Which pressure yields a lattice parameter b of 17.26 Å (within 0.02 Å) for HfI2F2 (Cmmm)? We answer with PET-OMAD-S+D3(BJ) calculations in UPET. Runs are possible at 0, 0.5, 1 and 1.5 GPa, and at no other setting.

The search begins at 0 GPa, which gives 17.46 Å. We know that pressure usually shortens the lattice parameters. With the current value too high, this points to 1 GPa, which yields 17.10 Å. A straight line through the last two runs reaches the target at about 0.56 GPa. The nearest available setting, 0.5 GPa, gives 17.26 Å. We accept this result, since it falls within the tolerance around the target 17.26 Å. The search ends after three runs.

Here are all the runs from the steps above, listed in the order in which they run.

```json
[
  {"pressure (GPa)": 0, "b (Å)": 17.46},
  {"pressure (GPa)": 1, "b (Å)": 17.10},
  {"pressure (GPa)": 0.5, "b (Å)": 17.26}
]
```